For Ga2AsN (R3m), the biaxial strain in the (0001) plane is varied until the volume per atom reaches 16.663 Å³ within 0.030 Å³, with each run calculated by PBEsol in VASP 6.6.1. At settings other than -0.8, 0, +0.8 and +1.6 %, no runs could be done.

The first run, at +0.8 %, gives 16.869 Å³. Up to this point the value was too high. It is known that stretching a crystal usually gives it more volume, so the search moved to -0.8 % and obtained 16.467 Å³. The last two runs give a linear estimate of about -0.02 %. The nearest setting to this is 0 %, where the result is 16.670 Å³. The result lies close enough to 16.663 Å³ to count as a match, and the search stopped here.